Finding the share of La replaced by Y that gives La2O3 (P-3m1) a chosen volume per atom

This search uses r2SCAN in the unnamed code to find the share of La replaced by Y at which La2O3 (P-3m1) reaches a volume per atom of 15.8 Å³ within 0.1 Å³. Keep in mind that the search is limited to the settings 0, 25, 50, 75 and 100 %, because runs can only be carried out at these.

To start, we try 50 %, which gives 15.1 Å³. The result lies below the target, but from a single run the right direction is unknown. A run at 25 % gives 15.7 Å³. This result meets the target within the tolerance, so we stopped the search at this point.